Finding a chosen net spin moment per atom among crystals that contain iron

Among 12 crystals that contain iron, one is wanted with a net spin moment per atom of 1.6 μB, give or take 0.1 μB. The net spin moment per atom comes from WC calculations in GPAW, run for one candidate at a time. The crystal structures were relaxed with PBE before these calculations. For each candidate, the density of states near the Fermi level is known from earlier calculations:

```
candidate   structure  DOS within 0.2 eV of the Fermi level (states/eV per atom)
Fe3Ni      Cu3Au type                                                       1.34
FeCuP           P-62m                                                       0.53
Ba2TaFeO6      P4/mmm                                                       0.24
FeB              Pnma                                                       0.79
Fe2PdPt        P4/mmm                                                       0.67
FeNiGe2        Pmc2_1                                                       0.76
FeNi             R-3m                                                       0.92
Fe3Ni2           Immm                                                       0.89
Fe2CoNi        P4/mmm                                                       1.22
TiFeCoCu         P4mm                                                       0.74
TaFeSn2O6      P4/mmm                                                       0.31
TiFeB2         Pmn2_1                                                       0.60
```

Earlier results for crystals that contain iron show that those with a higher density of states near the Fermi level mostly have a larger net spin moment per atom, which helps guide the choice.

The search starts with Ba2TaFeO6, which gives 0.4 μB. Since the result is below the target, a crystal with a higher density of states near the Fermi level comes next. FeB, at 0.79 states/eV per atom, gives 0.6 μB. Too low. Moving to a higher density of states near the Fermi level, the next choice is Fe3Ni (1.34 states/eV per atom), which yields 2.0 μB. The last two results, joined by a straight line, suggest a density of states near the Fermi level of about 1.18 states/eV per atom. Next is therefore Fe2CoNi, at 1.22 states/eV per atom, the nearest remaining candidate, giving 2.0 μB. That is above the target. Next comes FeNi, with a lower density of states near the Fermi level of 0.92 states/eV per atom, and it gives 1.6 μB. The result falls within the tolerance, so this crystal is the answer and no more candidates need checking.